## Identifying a crystal with a target volume per atom among crystals of space group R3m

We sought, among 12 crystals of space group R3m, a crystal with a volume per atom of 12.349 Å³ to within 0.700 Å³. Candidates were calculated one after another with PBEsol using VASP. For all candidates, the mean atomic mass is known in advance, as listed below.

| candidate | mean atomic mass (u) |
|---|---|
| Al4InSb5 | 83 |
| Al2Ga5As6P | 63 |
| Zn3Hg2Se3S2 | 90 |
| V2NiMoSi2 | 52 |
| GdYPt2Sb2 | 147 |
| HfTaC | 124 |
| MgCdTeS | 74 |
| Al2BiAs | 84 |
| MnNiAs2O6 | 36 |
| TiSi6C7 | 21 |
| Al3Ga4InAs8 | 67 |
| KNaNb2O6 | 34 |

For crystals of space group R3m, earlier results indicate that the volume per atom is mostly larger where the mean atomic mass is higher. The search made use of this relation.

1. For Al3Ga4InAs8, the first candidate, the calculation yields 23.433 Å³.
2. Since the result is too high, KNaNb2O6, whose mean atomic mass is lower at 34 u, was calculated next, giving 12.590 Å³.

The result lies within the tolerance, and this crystal is therefore the one sought.